We want a volume per atom of 12.442 Å³ for Hf3W3C5 (Cm), within 0.010 Å³. The setting to change is the biaxial strain in the (001) plane. All runs are r2SCAN calculations in VASP. The choice is limited to 0, +0.5, +1 and +1.5 %. A run at a setting in between is not possible.

We begin with +1 % and obtain 12.351 Å³. From physics we know that stretching a crystal usually gives it more volume. The current value is too low, so we move to +1.5 %. The result is 12.435 Å³. The result lies within the tolerance of the target value. We stop.